The volume per atom of KZnP (P6_3/mmc) depends on the biaxial strain in the (0001) plane. The aim is a value of 25.04 Å³, within 0.06 Å³. The runs use PBE in Quantum ESPRESSO 7.5. Calculations are available only at -1, 0, +1 and +2 %.

The starting point is 0 %. There the value is 24.73 Å³. A result that is too low calls for a change of setting. The change is chosen because stretching a crystal usually gives it more volume. +2 % is taken next. It yields 25.54 Å³.

By a straight line through the last two results, the target lies at about +0.8 %. Of the available settings, +1 % is nearest. It yields 25.08 Å³. The target of 25.04 Å³ is reached within the tolerance. The search ends after three runs.